For Ni3RuSi8 (Pm-3m), the share of Ni replaced by Co is varied until the lattice parameter a reaches 5.4544 Å within 0.0030 Å. Each run is a PBE calculation in VASP. At present, the runs are limited to 0, 33.3, 66.7 and 100 %.

At 0 %, the starting run gives 5.4922 Å. With the first run at an extreme setting and a result above the target, there is no room to go further out. The search continues with 66.7 % and obtains 5.4547 Å. With the target of 5.4544 Å met within the tolerance, the search ends.